Crystals that contain titanium screened for Young's modulus

Which of 8 crystals that contain titanium has a Young's modulus of 74.73 GPa within 2.00 GPa? Candidates are calculated one after the other with rev-vdW-DF2 in VASP.

Values of mean nearest-neighbour distance for each candidate, from earlier calculations, are listed below.

```
candidate          mean nearest-neighbour distance (Å)
TiPbBr6 (P312)                                   2.590
TiS2 (CdI2 type)                                 2.420
TiSe2 (Pa-3)                                     2.587
TiSe2 (CdI2 type)                                2.555
TiTe2 (CdI2 type)                                2.767
TiS2 (P6_3/mmc)                                  2.438
TiTe2 (P6_3/mmc)                                 2.791
Zr2TiVS8 (P-3m1)                                 2.485
```

The selection uses a trend from earlier results for crystals that contain titanium: where the mean nearest-neighbour distance is larger, the Young's modulus is mostly lower.

For TiS2 (P6_3/mmc), the first candidate, the calculated Young's modulus is 49.84 GPa. Below target. Next is TiS2 (CdI2 type), with a smaller mean nearest-neighbour distance (2.420 Å). Result: 74.47 GPa. The crystal therefore matches the target, and no further candidates are needed.